The biaxial strain in the (001) plane at which YScSi2O7 (C2) reaches a desired density

At which biaxial strain in the (001) plane does the density of YScSi2O7 (C2) reach 3.690 g/cm³, within 0.007 g/cm³? Calculations with PBE in VASP answer this. Each candidate setting must come from this list: -2, -1, 0, +1 and +2 %.

A first calculation at +2 % yields 3.586 g/cm³.

The value so far is too low. Since stretching a crystal usually lowers its density, the next run moves to 0 %, which gives 3.654 g/cm³.

A linear estimate places the target around -1.1 %. We take the nearest setting, -1 %, and obtain 3.690 g/cm³.

That is within the tolerance, so the search stops here.